**Search of crystals of two elements for a given effective hole mass**

Search across 13 crystals of two elements. Target effective hole mass: 0.51 mₑ ± 0.06 mₑ. Each candidate is run with PBEsol in VASP. Earlier calculations supply band gap for all candidates, listed below.

```
candidate  structure  band gap (eV)
ZnSe        wurtzite           1.28
PbF2            Pnma           4.21
SiGe2           Imma           0.33
Ga2O3           R-3c           2.67
CaBr2         rutile           4.35
RbH        rock salt           2.69
OsSb2           Pnnm           0.31
Mg3P2          Pn-3m           0.98
Sr2Ge           Pnma           0.30
SrSe       CsCl type           1.20
In2O3           Fdd2           0.56
CuI         wurtzite           1.24
LiS         P6_3/mmc           0.98
```

The choice follows a trend seen before in crystals of two elements. A larger band gap there mostly means a larger effective hole mass.

Run 1, CaBr2: 1.62 mₑ. This is too high, so a crystal with a smaller band gap comes next: ZnSe, whose band gap is 1.28 eV. It gives 0.26 mₑ. This lies below the target. A crystal with a larger band gap is tried next: Ga2O3, at 2.67 eV. The result is 1.35 mₑ. Search closed without a match. From the results so far and the selection rule, the wanted crystal should have a band gap between 1.28 eV and 2.67 eV, but none of the untried candidates falls in that range. Closest result: 0.26 mₑ for ZnSe.